## Determination of the share of Ti replaced by Cr at which TiN (rock salt) attains a prescribed volume per atom

Calculations with MACE-MPA-0, performed with MACE 0.3.16, are used to establish at which share of Ti replaced by Cr the volume per atom of TiN (rock salt) comes to 8.818 Å³ within 0.040 Å³. The settings open to calculation are restricted to 0, 25, 50 and 100 %.

The first run, at 100 %, gives 8.652 Å³. A value that is too low was obtained in the first run, which used the end point of the range of settings. The remaining settings all lie on one side of it, and 25 % is taken next. It gives 9.206 Å³.

The results at 25 % and 100 % bracket the target. A run is therefore made at 50 %, between them, and yields 8.820 Å³. This is within the tolerance, and the search ends. Interpolation between the runs places the exact value of 8.818 Å³ at about 50.6 %.

A summary of every run described so far is provided below, with the runs listed in the order in which they were made.

| share replaced (%) | volume per atom (Å³) |
|---|---|
| 100 | 8.652 |
| 25 | 9.206 |
| 50 | 8.820 |